Using PW91 in SIESTA, I searched for the strain along [010] under uniaxial stress that gives Mg4TeS3 (Pm) a band gap of 2.237 eV, within 0.008 eV. I used structures that had been relaxed beforehand with r2SCAN. My calculations cover 0, +0.75, +1.5 and +2.25 % and nothing else.

At 0 %, the first result is 2.127 eV. The first run uses the setting at one end of the range and gives a value that is too low. Only settings on one side remain, so +1.5 % comes next. It gives 2.235 eV. This result is within the tolerance, which ends the search after two runs.